Finding the pressure that gives ZrTiSi2 (Pmmm) a chosen lattice parameter c

The task: find the pressure at which the lattice parameter c of ZrTiSi2 (Pmmm) comes to 4.421 Å, within 0.020 Å. The runs use PET-OMat-S in UPET. Each run must use one of the listed settings. These are 0, 4, 8, 12 and 16 GPa.

First try: 0 GPa. This gives 4.533 Å. Our value is too high. Because pressure usually shortens the lattice parameters, the search moves toward 4 GPa. That run gives 4.414 Å.

This is within the tolerance. The search ends. An interpolation between runs suggests exactly 4.421 Å at roughly 3.76 GPa.